Calculations with PET-OMat-S in UPET show at which strain along [0001] under uniaxial stress the volume per atom of TaNbCN (R-3m) comes to 11.34 Å³, within 0.01 Å³. The calculations can be done at 0, +1.2, +2.4 and +3.6 % only.

The first run, at 0 %, gives 11.23 Å³. The current result is too low. Because stretching a crystal usually gives it more volume, the search turned to +1.2 %, which gave 11.29 Å³.

A straight line through the last two runs reaches the target at about +2.2 %. The nearest available setting is +2.4 %. It gives 11.34 Å³. This is close enough to the target of 11.34 Å³. The search stops here.